### Tuning the shear modulus of ZrB2 (P6/mmm) by share of Zr replaced by Ta

The task is to find the share of Zr replaced by Ta at which the shear modulus of ZrB2 (P6/mmm) reaches 232.0 GPa, within 1.0 GPa. This is determined by calculations with PBEsol in VASP 6.6.1. Permitted settings for the runs: 0, 33.3, 66.7 and 100 %.

Run 1 at 0 % gives 240.6 GPa. Starting from an end setting gave a result that is too high. The search therefore proceeds in the one direction left open, to 66.7 %, where the result is 227.5 GPa. The linear estimate is 44 %. The next run is therefore at 33.3 %, and it gives 232.5 GPa. The deviation from the target is within the tolerance, which ends the search.